Calculations with SevenNet-0, run in SevenNet, are used to find the strain along [100] under uniaxial stress at which Cd3Hg3Se2S4 (Cm) has a mean nearest-neighbour distance of 2.599 Å to within 0.001 Å. The choice of setting is confined to -1.6, -0.8, 0, +0.8 and +1.6 %.

Starting at 0 % gives 2.604 Å.

Current value: too high. As stretching a crystal usually moves its atoms apart, the search turns to -1.6 %, which returns 2.599 Å.

This is within the tolerance, so the search ends.